### Setting the mean nearest-neighbour distance of TiRe (Cmmm) by thickness of a film with (010) faces

We need the thickness of a film with (010) faces that brings the mean nearest-neighbour distance of TiRe (Cmmm) to 2.614 Å, within 0.001 Å. Runs are made with PET-OMAD-S in UPET 0.3.1. The calculations cover 4.6, 9.1, 13.7 and 18.2 Å. No other settings are available.

We begin at 9.1 Å and get 2.606 Å.

The result falls short. A second setting is needed to see the slope. At 18.2 Å we get 2.616 Å.

The results at 9.1 Å and 18.2 Å bracket the target. We run at 13.7 Å. Result: 2.614 Å.

That meets the target of 2.614 Å within the tolerance. No further runs are needed.